We seek the pressure at which MnNiSi (P6_3/mmc) has a maximum atomic spin moment of 2.146 μB, to within 0.007 μB. The maximum atomic spin moment is calculated with PBEsol using the unnamed code. Consider only 0, 1.5, 3 and 6 GPa, since runs at any other setting are not possible here.

We begin at 0 GPa and obtain 2.278 μB. The first value is too high, and it was obtained at an end of the range. Only one direction is left. Setting 3 GPa gives 2.212 μB. Drawing a straight line through the last two results puts the target near 6.0 GPa. The closest setting available is 6 GPa. It gives 2.142 μB. Since this agrees with the target 2.146 μB within the tolerance, the search stops here.